### Target net spin moment per atom: candidates among films that contain palladium

The task is to find a net spin moment per atom of 1.4 μB, within 0.1 μB, among 14 films that contain palladium. Candidates are calculated one at a time using PBE in SIESTA 5.4.2. All crystals entered the calculations in structures previously relaxed with PBEsol. For each candidate, the density of states near the Fermi level is known from earlier calculations and is shown below.

```
candidate        crystal structure                     film  DOS within 0.2 eV of the Fermi level (states/eV per atom)
MnCrNiPd(110)                    –   8 Å, Cr at the surface                                                      1.071
Co3Pd(110)                    Pmmm                    6.2 Å                                                      1.117
CoNiPdPt(110)                 P4mm                    5.6 Å                                                      1.467
Co2Pd3(001)                      –  10 Å, Co at the surface                                                      1.249
CoPd(11-20)                WC type                    6.6 Å                                                      1.282
FePdRu6(0001)                    –   8 Å, Pd at the surface                                                      1.083
Ni3AuPd(100)                     –   7 Å, Au at the surface                                                      1.627
FeNi2Pd2Pt(100)                 C2                    6.5 Å                                                      1.137
Fe3Pd(110)                   Fm-3m                    4.1 Å                                                      0.945
Ni6AuPd(110)                     –   8 Å, Au at the surface                                                      1.622
Co2Ni3Pd(100)                    –   8 Å, Co at the surface                                                      1.304
Fe2CoPd(110)                P4/mmm                    7.6 Å                                                      0.842
Ni3PdPt(100)                     –   7 Å, Pt at the surface                                                      1.690
NiPd(11-20)                   R-3m                    6.6 Å                                                      1.572
```

Among films that contain palladium, a higher density of states near the Fermi level has mostly gone with a smaller net spin moment per atom in earlier results, and the search uses this as a guide. We begin with Ni3AuPd(100), which gives 0.5 μB. The value is short of the target, so we pick Co2Pd3(001), whose density of states near the Fermi level is lower at 1.249 states/eV per atom. The calculation gives 1.0 μB. A linear estimate from the last two results gives a density of states near the Fermi level of about 0.947 states/eV per atom. The closest remaining candidate is Fe3Pd(110), at 0.945 states/eV per atom, which yields 2.3 μB. Linear estimate from the last two results: a density of states near the Fermi level of about 1.155 states/eV per atom. The nearest remaining candidate, FeNi2Pd2Pt(100) at 1.137 states/eV per atom, gives 0.9 μB. The straight line through the last two results reaches the target at a density of states near the Fermi level of about 1.068 states/eV per atom. Next is MnCrNiPd(110), whose density of states near the Fermi level of 1.071 states/eV per atom is nearest, and the result is 2.1 μB. A straight line through the last two results puts the target at a density of states near the Fermi level of about 1.109 states/eV per atom. Of the remaining candidates, Co3Pd(110) comes nearest (1.117 states/eV per atom), and it gives 1.4 μB. With this, the crystal that was looked for is found.